Finding the share of Ge replaced by Si that gives Ge3C (P-4m2) a chosen density

The target is a density of 5.8 g/cm³ for Ge3C (P-4m2), within 0.2 g/cm³. The setting to vary is the share of Ge replaced by Si. Each run uses PET-OMAD-S in UPET 0.3.1. Only the following settings can be computed: 0, 33.3, 66.7, 83.3 and 100 %.

The first run is at 100 %. It gives 2.7 g/cm³.

An extreme setting was tried first. The value there is too low. Only one direction is left open. Setting 83.3 % is run next. It yields 3.3 g/cm³.

A linear estimate puts the target at about 14 %. The closest setting we can use is 0 %. This yields 5.7 g/cm³.

That lies within the tolerance. The search took three runs.